Among 13 crystals that contain germanium, a crystal with a mean nearest-neighbour distance of 2.8473 Å, to within 0.0400 Å, was sought. Candidates were calculated one after another with MACE-MPA-0, using MACE.

The following table gives the mean atomic mass of each candidate, which was known before the search began.

| candidate | structure | mean atomic mass (u) |
|---|---|---|
| Cu4SiGeO8 | P3m1 | 34.49 |
| ZrSiGe2O6 | Amm2 | 36.06 |
| NiPd2RuGe4 | Pm | 82.89 |
| HfTiSi2Ge2 | F222 | 71.30 |
| La2CdGeO6 | P4/mmm | 55.89 |
| ZrSi2GeO8 | I-42m | 29.00 |
| Si6GeSn | P3m1 | 44.98 |
| Ge5SeS4 | Immm | 57.04 |
| ZrSi2Ge3N8 | Pm | 34.10 |
| ZrHfGe2S8 | Immm | 55.95 |
| LiGaGe | P6_3mc | 49.76 |
| BaSrZn2Ge2 | P-6m2 | 83.50 |
| MgAg2GeSe4 | I-42m | 78.57 |

Earlier results for crystals that contain germanium showed that those with a higher mean atomic mass mostly had a larger mean nearest-neighbour distance, and this guided the choice of candidates.

Starting with HfTiSi2Ge2, the calculation gave 2.6456 Å. To raise the result, a candidate with a higher mean atomic mass was selected, namely NiPd2RuGe4 (82.89 u). It gave 2.4686 Å. The result for NiPd2RuGe4 moved away from the target, contrary to the rule of thumb, which showed that the mean atomic mass was not the only factor. Being too low, the result led to the choice of BaSrZn2Ge2, a crystal with a higher mean atomic mass of 83.50 u, which yielded 2.8557 Å. With this result the search was complete, as the crystal met the target.